The search described below seeks the pressure at which MgZnAsF (P3m1) has a density of 4.052 g/cm³, within 0.020 g/cm³, with every run done with PBEsol in the unnamed code. Runs are available at 0, 2, 4 and 6 GPa and at no other settings, which means the setting in question can only be one of these.

The first run, at 6 GPa, gives 4.179 g/cm³.

It is known that pressure raises the density. With the current value too high, this pointed the search toward 2 GPa, and the run there gave 3.916 g/cm³.

A linear estimate from the last two results places the target near 4.1 GPa. The closest setting available is 4 GPa, where the value is 4.055 g/cm³.

The result is within the tolerance of the target, which concludes the search.